For BaGe5 (Imma), the task is to find the share of Ge replaced by As at which the lattice parameter c comes to 13.5753 Å, give or take 0.0030 Å. The runs were done with PBEsol in GPAW 26.7.0. Keep in mind that we can only run the calculations at 0, 3.33, 5 and 10 %, so the answer has to be one of those settings.

I started at 10 %, which gives 13.5232 Å.

Starting at an extreme setting has a useful consequence here: the value was too low, so every remaining candidate lies on the same side. The next run used 5 % and returned 13.5527 Å.

From the last two runs, a linear estimate gives about 1.2 %. Taking the nearest available setting, 0 %, the result is 13.5817 Å.

The target lies between the results at 0 % and 5 %, so the next run is at 3.33 %, between the two. It gives 13.5644 Å.

No setting hits the target. The results for 0 % and 3.33 %, which are neighbours in the range, bracket 13.5753 Å, but neither is within the tolerance. The closer of the two is 0 %, at 13.5817 Å. A straight line between them reaches 13.5753 Å at about 1.2 %.